The question was at which strain along [001] under uniaxial stress the volume per atom of AlGa2N3 (Immm) would reach 9.052 Å³, within 0.006 Å³, and we answered it with r2SCAN calculations in VASP. Only the settings -1, -0.5, 0, +0.5 and +1 % are admissible for the calculations.

The first run, at 0 %, gave 9.034 Å³. At this point the value was too low. We knew that stretching a crystal usually gives it more volume, so we moved to +0.5 %, which gave 9.062 Å³. We ran out of settings without a match. The neighbouring settings 0 % and +0.5 % bracketed 9.052 Å³, yet both results missed the tolerance. Of the two, +0.5 % came closest, at 9.062 Å³. Drawing a straight line between them put the target at roughly +0.32 %.